# Matching a target Fermi velocity among crystals of space group R-3m that contain cobalt

The search covers 9 crystals of space group R-3m that contain cobalt. The goal is a Fermi velocity of 3.25 ×10⁵ m/s, within 0.07 ×10⁵ m/s. Each candidate is calculated in turn with PBEsol in GPAW 26.7.0. The candidates and their volumes per atom from earlier calculations are listed in the table.

<table>
<tr><th>candidate</th><th>volume per atom (Å³)</th></tr>
<tr><td>MnCo</td><td>10.17</td></tr>
<tr><td>CoPt</td><td>13.11</td></tr>
<tr><td>ZnCoTe2</td><td>20.01</td></tr>
<tr><td>MgCoO2</td><td>9.21</td></tr>
<tr><td>CoPd</td><td>12.82</td></tr>
<tr><td>MnCo3</td><td>11.01</td></tr>
<tr><td>CoNi</td><td>10.46</td></tr>
<tr><td>CoNiTe2</td><td>17.41</td></tr>
<tr><td>CoAg</td><td>13.77</td></tr>
</table>

Earlier results on crystals of space group R-3m that contain cobalt give a trend. Where the volume per atom is larger, the Fermi velocity is mostly higher. The choice of candidate follows it.

The first candidate is MgCoO2. Its Fermi velocity comes out at 1.32 ×10⁵ m/s.

The result lies below the target. Next is CoNiTe2, with a larger volume per atom of 17.41 Å³. It gives 4.34 ×10⁵ m/s.

A linear estimate from the last two results gives a volume per atom of about 14.45 Å³. The nearest remaining candidate is CoAg, with 13.77 Å³. Its result is 3.32 ×10⁵ m/s.

This crystal is the one sought. No further candidates need checking.